# Density across crystals of space group P-4m2: search for a target value

The task was to identify, among 10 crystals of space group P-4m2, a crystal with a density of 17.9 g/cm³ ± 0.2 g/cm³. I calculated candidates one by one using PET-OMat-S in UPET. The table below lists the mean atomic mass of each candidate, which was already known.

| candidate | mean atomic mass (u) |
|---|---|
| Ni2PtSi3 | 66.12 |
| V3Ga2Ni3N2 | 49.64 |
| ZrGeO4 | 37.98 |
| Li2AlGaGe2 | 42.64 |
| Ga3Sb2As | 87.94 |
| Li12WMoN8 | 21.60 |
| RuW7 | 173.49 |
| MgMnSe2 | 59.30 |
| SiPbC2 | 64.83 |
| MnHgS2 | 79.91 |

For crystals of space group P-4m2, earlier results show that a higher mean atomic mass mostly goes with a higher density, and I choose the next candidate on that basis. My first calculation was for Ni2PtSi3. It gave 7.9 g/cm³. Since the value falls short of the target, I took RuW7, whose mean atomic mass is higher at 173.49 u. The result was 17.8 g/cm³. That matches the target of 17.9 g/cm³ within the tolerance, so this is the crystal I was after.